### The density of Ag5SbS4 (Cmc2_1) as the biaxial strain in the (010) plane is varied

We sought the biaxial strain in the (010) plane at which the density of Ag5SbS4 (Cmc2_1) reaches 6.455 g/cm³, within 0.010 g/cm³. The density was calculated with PBEsol in VASP. Only -2, -1, 0, +1 and +2 % are available as settings for the runs.

A first calculation at -2 % yields 6.668 g/cm³. The current result is too high. Because stretching a crystal usually lowers its density, the search moved to -1 %, which gave 6.617 g/cm³.

The linear estimate is +2.2 %. The nearest setting we can use is +2 %. It gives 6.459 g/cm³. The result is close enough to 6.455 g/cm³, so no further runs were needed.